Goal: find the biaxial strain in the (0001) plane at which InBP2 (R3m) has a mean nearest-neighbour distance of 2.1306 Å within 0.0009 Å, using PET-OMAD-S calculations in UPET 0.3.1. Sampling is restricted to -1.2, 0, +1.2 and +2.4 %, with nothing in between.

A first calculation at 0 % returns 2.1184 Å. It is known that stretching a crystal usually moves its atoms apart. With the current value too low, that points to +1.2 %, and the run there gives 2.1243 Å. By a linear estimate, the target lies at about +2.5 %. Running at the nearest setting, +2.4 %, yields 2.1308 Å. This falls within the tolerance, so the search for 2.1306 Å ends with three runs.